### Searching crystals that contain tin for a given band gap

The question here is which of 14 crystals that contain tin has a band gap of 2.121 eV, within 0.100 eV. We calculate the band gap one candidate at a time with MS2 in VASP 6.6.1. The geometry of each crystal comes from an earlier relaxation with r2SCAN.

The table below gives the mean atomic mass of each candidate, which we know in advance.

```
candidate      structure  mean atomic mass (u)
Sr2SnPbO6          Fm-3m                    60
SnS2               I-42d                    61
Si2GeSnO8             Pm                    31
In2SnTe            I-42d                   119
ZrSi4Ge2SnO16         Cm                    30
AgAu2PdSn16           P2                   125
HfSnO4              Cmmm                    60
RbSn2N3O12           R-3                    31
ZrHfSn2S8           C222                    64
CsSnIBr2          P4/mmm                   108
Zn2SnO4             Pbam                    45
MoSnTe4             P2/m                   121
KSn2BiO6          P4/mmm                    58
Sr2HfSnO6           I4/m                    57
```

Among crystals that contain tin, earlier results show that a higher mean atomic mass mostly comes with a smaller band gap. This guides which candidate we try next. The first candidate is Sr2HfSnO6, which gives 4.554 eV. Too high. In2SnTe, whose mean atomic mass is 119 u, is higher in mean atomic mass and gives 0.000 eV. With the value below the target, ZrHfSn2S8 is tried next for its lower mean atomic mass of 64 u. The result is 1.271 eV. As the result falls short of the target, KSn2BiO6, with a lower mean atomic mass of 58 u, is calculated next and gives 2.129 eV. That settles it: this is the crystal we were looking for, found after four runs.